The aim was to find, among 13 crystals of space group R-3m, a crystal whose Young's modulus is 37.71 GPa to within 2.00 GPa. Each candidate was calculated separately using r2SCAN+D3(BJ) in VASP. The mean nearest-neighbour distance of each candidate is known from earlier calculations and is listed below.

```
candidate  mean nearest-neighbour distance (Å)
Bi2Se2S                                 2.8689
Bi2Te2S                                 3.0154
SnTe2                                   2.9660
As                                      2.5152
GaS                                     2.3286
Sb2Te3                                  3.0310
Sb4Se3                                  2.8534
Sb2Se3                                  2.8285
InS                                     2.5221
La2GeBr2                                3.0743
As3P                                    2.3826
La2GeCl2                                2.9740
SnS2                                    2.5681
```

Earlier results for crystals of space group R-3m show that those with a larger mean nearest-neighbour distance mostly have a lower Young's modulus, and this is used to guide the choice of candidates. For the first candidate, GaS, the Young's modulus comes out as 62.50 GPa. Since the result is above the target, I chose a crystal with a larger mean nearest-neighbour distance, namely Sb2Se3 (2.8285 Å), which gave 54.65 GPa. The value is too high. Moving to a larger mean nearest-neighbour distance, the next candidate was La2GeBr2, with 3.0743 Å, and it gave 37.26 GPa. The result agrees with 37.71 GPa, which identifies this crystal as the one sought.